**Search over strain along [110] under uniaxial stress for a target density in ZrWTe8 (P422)**

To find the strain along [110] under uniaxial stress at which the density of ZrWTe8 (P422) comes to 6.999 g/cm³ within 0.005 g/cm³, we ran PET-OMat-S calculations in UPET. The possible settings were 0, +0.8, +1.6 and +2.4 %, and runs were restricted to these.

A first run was made at 0 % and gave 7.094 g/cm³. Because stretching a crystal usually lowers its density and the last result was too high, the next setting followed directly: +1.6 %. Its run gave 7.030 g/cm³.

From a linear estimate through the last two runs, the target lay at about +2.38 %. We ran the nearest available setting, +2.4 %, and got 7.000 g/cm³. That result met the target of 6.999 g/cm³, and no further runs were made.